Here we're looking for the pressure that gives LaYIn2O6 (P3m1) a volume per atom of 13.687 Å³, within 0.050 Å³. The calculations are done with CHGNet 0.3.0 in the chgnet package. Keep in mind that the choices are 0, 3, 6 and 9 GPa. We can't do a run at any other setting.

The first run, at 0 GPa, gives 14.037 Å³.

We know that pressure lowers the volume per atom. With the current value too high, the sensible next step is 6 GPa, and that gives 13.381 Å³.

From a straight line through the last two runs, the target should be around 3.2 GPa. We run at 3 GPa, the nearest available setting, and get 13.705 Å³.

That's within the tolerance of the target, so we can stop here.